Electron affinity across films with (11-20) faces: looking for a match

Question for this entry: which of the 11 films with (11-20) faces reaches an electron affinity of 4.465 eV (within 0.060 eV)? Each candidate gets its own HSE06@PBE calculation in GPAW 26.7.0. The structures are not relaxed at this level. I took them from an r2SCAN relaxation done beforehand.

The band gap for every candidate is known from previous runs. Here they are:

\begin{tabular}{lrrr}
\hline
candidate & crystal structure & film & band gap (eV) \\
\hline
ZnPbS2(11-20) & R3m & 5.8 Å & 2.5 \\
AlGaSbAs(11-20) & P3m1 & 4.2 Å & 2.2 \\
AlGaInAs3(11-20) & P3m1 & 6.2 Å & 1.0 \\
AlAs(11-20) & wurtzite & 10.0 Å & 2.3 \\
CdS(11-20) & wurtzite & 4.1 Å & 3.3 \\
HfSiC2(11-20) & P3m1 & 8.4 Å & 2.0 \\
ZnCdTe2(11-20) & P3m1 & 8.8 Å & 2.5 \\
AlBN2(11-20) & R3m & 7.1 Å & 3.4 \\
YTeCl(11-20) & P6\_3mc & 4.2 Å & 2.9 \\
LaLuO3(11-20) & P3m1 & 3.7 Å & 4.4 \\
MgZnO2(11-20) & P3m1 & 6.5 Å & 4.0 \\
\hline
\end{tabular}

From what I have seen before for films with (11-20) faces, the electron affinity tends to fall as the band gap rises. I pick candidates on that basis.

1. Starting with ZnPbS2(11-20), I get an electron affinity of 3.402 eV.
2. Too low. I moved to AlGaInAs3(11-20), whose band gap is smaller (1.0 eV), and got 4.490 eV.

This is within tolerance, so the search ends here after two runs.